**Thickness of a film with (100) faces as a handle on the mean nearest-neighbour distance of Ta8Pt (I4/mmm)**

For Ta8Pt (I4/mmm), we want the thickness of a film with (100) faces that gives a mean nearest-neighbour distance of 2.819 Å within 0.003 Å. Calculations with EAM in LAMMPS 22 Jul 2025 settle this. The set of possible settings is limited to 4.8, 9.6, 14.4 and 19.2 Å.

We start at 4.8 Å and obtain 2.765 Å.

Since the first run already used a setting at the edge of the range and gave too low a value, only one direction is left. The run with 14.4 Å gives 2.812 Å.

We are closer, but not there yet. Going further, to 19.2 Å, gives 2.820 Å.

That is close enough to the target of 2.819 Å, and the search stops.